# Tuning the density of Ti2CN (R-3m) by strain along [0001] under uniaxial stress

Objective: find the strain along [0001] under uniaxial stress at which the density of Ti2CN (R-3m) reaches 5.290 g/cm³ within 0.005 g/cm³. Each run is a PBEsol calculation in Quantum ESPRESSO. Runs are available only at the following settings: -1.6, -0.8, 0, +0.8 and +1.6 %.

Starting at 0 %, the result is 5.268 g/cm³. Because stretching a crystal usually lowers its density, and the value obtained so far is too low, the search moves to -0.8 %. This run gives 5.290 g/cm³. This is within the tolerance, and the search ends.